The question was what pressure brings the volume per atom of Ta2ZnO6 (C2/m) to 10.88 Å³, give or take 0.09 Å³. I searched for the answer with CHGNet 0.3.0+D3(BJ) in the chgnet package. I can't choose the setting freely. The runs can be done at 0, 5, 10, 15 and 20 GPa and at no other values.

Starting at 0 GPa, I got a value of 12.33 Å³.

The value so far was too high. Since pressure lowers the volume per atom, I knew which side to go to, and the next run at 10 GPa gave 11.38 Å³.

From a linear estimate based on the last two results, the target should lie near 15.3 GPa. I ran the closest available setting, 15 GPa, and got 10.89 Å³.

This meets the target of 10.88 Å³ within the tolerance, and I ended the search after three runs.

Listed in the order I made them, these are all the runs mentioned above.

| pressure (GPa) | volume per atom (Å³) |
|---|---|
| 0 | 12.33 |
| 10 | 11.38 |
| 15 | 10.89 |